## Finding the biaxial strain in the (110) plane that gives Sr2VIrO6 (I4/m) a chosen density

We look for the biaxial strain in the (110) plane that brings the density of Sr2VIrO6 (I4/m) to 7.06 g/cm³ within 0.01 g/cm³, calculating with r2SCAN in VASP. We can perform runs at 0, +1, +2 and +3 %, but at no other settings.

Starting at 0 %, the result is 7.23 g/cm³. Because stretching a crystal usually lowers its density, a result that is too high tells us which side to search next. The protocol takes +1 % and obtains 7.15 g/cm³.

From the last two results a linear estimate of +2.1 % follows. The nearest available setting to this is +2 %, which gives 7.06 g/cm³. This value satisfies the tolerance, so the protocol stops at this point.

For reference, every run from the steps above is collected here in the order it was made.

| strain (%) | density (g/cm³) |
|---|---|
| 0 | 7.23 |
| 1 | 7.15 |
| 2 | 7.06 |